### Reaching a target density of states near the Fermi level in CoNiGe2 (Pmn2_1) by varying the thickness of a film with (010) faces

We want the thickness of a film with (010) faces at which CoNiGe2 (Pmn2_1) has a density of states near the Fermi level of 0.681 states/eV per atom. A deviation of up to 0.020 states/eV per atom is acceptable. The calculations use PBE in GPAW 26.7.0. Only the settings 5.3, 10.7, 16 and 21.3 Å are open to us.

The starting point is 21.3 Å. There the value is 0.617 states/eV per atom. The search starts at the edge of the range of settings. That first value is already too low. So every remaining candidate lies on one side. Next comes 10.7 Å. The result is 0.838 states/eV per atom. The target lies between the results at 10.7 Å and 21.3 Å. So the next run is at 16 Å, between the two. It gives 0.687 states/eV per atom. The target was 0.681 states/eV per atom. This result lies within the tolerance, so we stop after three runs.